Runs with PBE in Quantum ESPRESSO 7.5 determine at which biaxial strain in the (100) plane the mean nearest-neighbour distance of HfTi2NbO8 (Pmmm) comes to 2.022 Å, within 0.002 Å. Calculations can be run at -2, -1, 0, +1 and +2 % only.

Starting at 0 % gives 2.015 Å.

The current value is too low. It is known that stretching a crystal usually moves its atoms apart. The next setting is therefore +2 %, giving 2.027 Å.

A straight line through the last two runs reaches the target at about +1.2 %. The nearest available setting, +1 %, gives 2.022 Å.

The result is within the tolerance, and the search stops.